At what share of N replaced by C does TaW2N3 (Amm2) reach a volume per atom of 10.342 Å³, within 0.020 Å³? I addressed this with a series of PBEsol calculations in GPAW 26.7.0. Calculations can be carried out only at the following settings: 0, 16.7, 50, 83.3 and 100 %.

I started the search at 100 %, which gave 10.620 Å³. Starting from an extreme setting gave a value that was too high. With every remaining setting on one side, 50 % was tried next, and the result was 10.380 Å³. This step went the right way but fell short, so the next run used 0 %. It gave 10.245 Å³. With the target enclosed by the runs at 0 % and 50 %, the next calculation used 16.7 % and yielded 10.296 Å³. Neither 16.7 % nor 50 % brought the result within the tolerance, although these adjacent settings bracket the target of 10.342 Å³. The best of the two is 50 %, at 10.380 Å³. By linear interpolation, the target would be met at approximately 35 %.